Goal: find the biaxial strain in the (001) plane at which Mg3Cd4Te6Se (Cm) has a volume per atom of 31.265 Å³, within 0.040 Å³. We use PBEsol+D3 calculations in SIESTA 5.4.2. The data set covers -2, -1, 0, +1 and +2 % and no other settings.

First run: at 0 %, 31.706 Å³. The current value is too high. The next setting is -2 %, because stretching a crystal usually gives it more volume. The result is 31.291 Å³. That is within the tolerance. In total the search took two runs.